Finding the biaxial strain in the (100) plane that gives MgZnO2 (P-4m2) a chosen density

Let me now determine at which biaxial strain in the (100) plane the density of MgZnO2 (P-4m2) equals 4.32 g/cm³ to within 0.01 g/cm³. I calculate it with PBEsol, running Quantum ESPRESSO. Runs are possible at -1.6, -0.8, 0, +0.8 and +1.6 %, and at no other settings.

My first calculation is at 0 %. It gives 4.27 g/cm³.
The current result is too low. I use the fact that stretching a crystal usually lowers its density, so -1.6 % is the natural next step. It gives 4.35 g/cm³.
A straight line through the last two runs reaches the target at about -1.00 %. The nearest setting available is -0.8 %, which gives 4.32 g/cm³.
That is within the tolerance, so I stop here.